Search for a prescribed formation energy among crystals that contain zinc

Which of 11 crystals that contain zinc has a formation energy of −0.431 eV/atom, within 0.090 eV/atom? We calculate the formation energy one candidate at a time with SevenNet-l3i5 in SevenNet.

Each candidate's mean atomic mass is available beforehand:

```json
[
  {"candidate": "Ca2ZnCdSe4", "structure": "P4/mmm", "mean atomic mass (u)": 71.7},
  {"candidate": "ZnCdGe2O6", "structure": "R3", "mean atomic mass (u)": 41.9},
  {"candidate": "ZnAlRe2", "structure": "P4/mmm", "mean atomic mass (u)": 116.2},
  {"candidate": "ZnHgSe2", "structure": "P3m1", "mean atomic mass (u)": 106.0},
  {"candidate": "Rb2ZnCoCl6", "structure": "P-3m1", "mean atomic mass (u)": 50.8},
  {"candidate": "MgZnO2", "structure": "Cmmm", "mean atomic mass (u)": 30.4},
  {"candidate": "SrZnO2", "structure": "R-3m", "mean atomic mass (u)": 46.2},
  {"candidate": "Zn2Cd3S5", "structure": "I4/mmm", "mean atomic mass (u)": 62.8},
  {"candidate": "ZnNiCu2", "structure": "P4/mmm", "mean atomic mass (u)": 62.8},
  {"candidate": "La4MgZnO8", "structure": "Cmmm", "mean atomic mass (u)": 55.2},
  {"candidate": "Mg2ZnSiO5", "structure": "Cmme", "mean atomic mass (u)": 24.7}
]
```

Earlier results show that crystals that contain zinc with a higher mean atomic mass mostly have a higher formation energy. The selection follows this trend. The calculation begins with ZnAlRe2 and yields 0.135 eV/atom. Too high. A lower mean atomic mass is needed, so Ca2ZnCdSe4 (mean atomic mass 71.7 u) is calculated, giving −1.173 eV/atom. Linear estimation suggests a mean atomic mass of about 96.9 u. Among those left, ZnHgSe2 (106.0 u) is closest, with a result of −0.423 eV/atom. With this result, the crystal matching −0.431 eV/atom is found.